Our task is to find the strain along [110] under uniaxial stress for which the volume per atom of SnSeSN2 (I-4m2) comes to 16.19 Å³, allowing a deviation of 0.01 Å³. The calculations are done with WC in SIESTA. Only a fixed set of settings is available for the runs, namely -1, 0, +1 and +2 %.

At 0 %, the starting point, the calculation yields 16.14 Å³.

The result so far is too low. Since stretching a crystal usually gives it more volume, the next setting should lie on the side that corrects this, so we ran +2 %, which gave 16.26 Å³.

A linear estimate from the last two runs puts the target at roughly +0.8 %. The nearest setting available is +1 %, and the run there yields 16.19 Å³.

This meets the target within the tolerance, and the search stops here. All together, three runs were made.

The next table gathers the runs from this section in the sequence in which they were done.

| strain (%) | volume per atom (Å³) |
|---|---|
| 0 | 16.14 |
| 2 | 16.26 |
| 1 | 16.19 |